Finding the biaxial strain in the (0001) plane that gives AlN (wurtzite) a chosen mean nearest-neighbour distance

The biaxial strain in the (0001) plane is adjusted until the mean nearest-neighbour distance of AlN (wurtzite) lies within 0.001 Å of 1.917 Å. Each run uses PBE as implemented in CP2K. Only the settings 0, +1.5, +3 and +4.5 % are accessible in the calculations.

The initial setting is 0 %. It gives 1.900 Å. The last result was too low. The correction follows from the fact that stretching a crystal usually moves its atoms apart. The next run was made at +1.5 %. This gave 1.917 Å. This value is within the tolerance. The search ends after two runs.